# Tuning the density of Ba2ZrTiO6 (P4/mmm) by pressure

For Ba2ZrTiO6 (P4/mmm), I need the pressure that brings the density to 6.50 g/cm³, within 0.03 g/cm³. The runs use PBEsol+D3(BJ) in the unnamed plane-wave code. The available settings are 0, 4, 8, 12 and 16 GPa, and nothing in between.

First run, at 0 GPa: 6.37 g/cm³. So far the result is too low. I know that pressure raises the density. That points to 4 GPa, and there I got 6.51 g/cm³. That is within the tolerance, so I stop here. Between the runs, the exact target of 6.50 g/cm³ would lie at about 3.71 GPa.